We looked for the biaxial strain in the (0001) plane that brings the volume per atom of Co3Ni4Cu3 (P3m1) to 11.34 Å³ (tolerance 0.03 Å³), calculating with MACE-MPA-0 in MACE 0.3.16. The settings open to us are limited to -2, -1, 0, +1 and +2 %.

We started at 0 %, which gives 11.19 Å³. Stretching a crystal usually gives it more volume, as is well established. With the value too low, the search moves to +2 % and obtains 11.51 Å³. The last two points, joined by a straight line, meet the target at about +0.9 %. We used +1 %, the nearest setting, which gives 11.35 Å³. This is close enough to 11.34 Å³, and the search ends after three runs.

For reference, the table below gives every run in the order it was made.

| strain (%) | volume per atom (Å³) |
|---|---|
| 0 | 11.19 |
| 2 | 11.51 |
| 1 | 11.35 |